For HfVO4 (P-42_1m), a mean nearest-neighbour distance of 1.9458 Å is wanted, with a tolerance of 0.0006 Å. The biaxial strain in the (001) plane is changed from run to run, and the mean nearest-neighbour distance is calculated each time with PBEsol in GPAW 26.7.0. For this question, the settings at which runs can be carried out are -2, -1, 0, +1 and +2 %, and no others.

First, the calculation is run at 0 %, giving 1.9422 Å. So far the result is too low. It is known that stretching a crystal usually moves its atoms apart. Accordingly, +1 % is tried next, and 1.9462 Å is obtained. This is within the tolerance, so the search is complete.